# Determination of the pressure at which Ru (hcp) attains a specified lattice parameter c

This record addresses the following question: at which pressure does the lattice parameter c of Ru (hcp) reach 4.222 Å, within 0.001 Å? The answer is determined by calculations with PET-OMAD-S in UPET. Calculations are available only at the following settings: 0, 2, 4 and 6 GPa.

The run at 0 GPa, the first of the series, gives 4.244 Å. As pressure usually shortens the lattice parameters, and the value obtained so far was too high, the search continued with 4 GPa. The result was 4.229 Å. A straight line through the last two runs reaches the target at about 5.9 GPa. The nearest available setting is 6 GPa, which gives 4.222 Å. The result is close enough to 4.222 Å, so no further runs are needed. The search took three runs.